Using PBE in the unnamed code, we determine at which share of Ta replaced by Hf the density of Ta6In5 (P6_3/mmc) comes to 11.28 g/cm³, within 0.05 g/cm³. Calculations are available only at the following settings: 0, 25, 66.7, 75 and 100 %.

The first run, at 66.7 %, gives 11.43 g/cm³. That lies too high. To learn which way the value moves, a second run is made at 100 %. It gives 10.91 g/cm³. A straight line through the last two runs reaches the target at about 76.3 %. The nearest available setting is 75 %, which gives 11.31 g/cm³. The value of 11.31 g/cm³ at 75 % meets the target of 11.28 g/cm³, so the search is complete after three runs.

All runs discussed so far are collected in the following table, in the order they were made.

```json
[
  {"share replaced (%)": 66.7, "density (g/cm³)": 11.43},
  {"share replaced (%)": 100, "density (g/cm³)": 10.91},
  {"share replaced (%)": 75, "density (g/cm³)": 11.31}
]
```